The aim is to find the pressure at which Ni3Ge (Cu3Au type) has a change in volume per atom of -2.512 %, within 0.100 %. Each run is a PBEsol calculation in VASP 6.6.1. The available settings are 2, 4, 6 and 8 GPa, and runs at any other setting are not possible.

At 2 GPa, the result is -0.898 %.

The value from the first run, taken at a range limit, exceeds the target. The search continues on the one open side with 6 GPa, which gives -2.563 %. That meets the target of -2.512 %. Search complete.